The maximum zone-centre phonon frequency without LO shift of 12 crystals of space group C2/m is to be calculated with PBE+D3(BJ) in the unnamed code, one candidate at a time, until one meets 126.60 cm⁻¹ within 7.00 cm⁻¹.

The table below gives the volume per atom of each candidate, taken from earlier calculations.

| candidate | volume per atom (Å³) |
|---|---|
| MgZnCl4 | 21.8 |
| PtSnS4 | 20.5 |
| LiAsBr4 | 26.2 |
| Bi7Br3 | 33.1 |
| Ti2Cd2P3Cl3 | 20.4 |
| HfPt3Se8 | 21.8 |
| Sn3Se4S2 | 24.6 |
| CaMgCl4 | 24.9 |
| NbSe2Br2 | 25.1 |
| ZrSnSe4 | 25.2 |
| PtSnTe4 | 27.3 |
| LiAsI4 | 32.3 |

Earlier results for crystals of space group C2/m show that those with a larger volume per atom mostly have a lower maximum zone-centre phonon frequency without LO shift, and this guided the choice of candidates.

The first candidate is CaMgCl4, whose maximum zone-centre phonon frequency without LO shift comes out as 314.01 cm⁻¹.

Since the result lies above the target, we turn to a crystal with a larger volume per atom, namely Bi7Br3 (33.1 Å³), which yields 123.72 cm⁻¹.

This crystal therefore meets the target of 126.60 cm⁻¹, which completes the search after two runs.